## Adjustment of biaxial strain in the (10-10) plane for a prescribed volume per atom of HfFe6Ge6 (P6/mmm)

The biaxial strain in the (10-10) plane at which the volume per atom of HfFe6Ge6 (P6/mmm) comes to 12.822 Å³, within 0.020 Å³, is sought. Calculations were performed with PBEsol in GPAW 26.7.0. No settings other than -2.4, -1.6, -0.8 and 0 % were considered in the calculations.

The value obtained in the first run, at 0 %, is 13.058 Å³. The next run used -0.8 %, which gave 12.931 Å³. This setting was chosen on the side indicated by physics, since stretching a crystal usually gives it more volume and the preceding value was too high. A linear estimate through the last two results gives about -1.49 %. The closest available setting, -1.6 %, is used next and yields 12.816 Å³. This value lies within the tolerance, so the search was concluded after three runs.